## Finding the biaxial strain in the (0001) plane at which Rh3W (P6_3/mmc) has a given density

The task is to find the biaxial strain in the (0001) plane at which Rh3W (P6_3/mmc) has a density of 14.4 g/cm³. A deviation of 0.1 g/cm³ is allowed. Each run is a calculation with SevenNet-l3i5, done in SevenNet. Calculations are available only at -2, -1, 0, +1 and +2 %.

The first setting is +1 %. The value there is 13.9 g/cm³. The value so far is too low. We know that stretching a crystal usually lowers its density. So the next setting is −1 %, on the side this points to. It gives 14.2 g/cm³. By a linear estimate, the target is reached at about −2.3 %. We take −2 %, the nearest setting. The run gives 14.4 g/cm³. This value is close enough to the target of 14.4 g/cm³. The search stops here.